**Pressure as a control on the density of Au (fcc)**

For Au (fcc), we search for the pressure that yields a density of 18.74 g/cm³ within 0.06 g/cm³, running r2SCAN calculations in GPAW 26.7.0. Runs are available at 0, 3, 6 and 12 GPa and at no other settings.

The first run, at 0 GPa, gives 18.36 g/cm³. The value so far is too low. Since pressure raises the density, the search moves to 3 GPa, which gives 18.71 g/cm³. This is within the tolerance of the target value, so the search ends.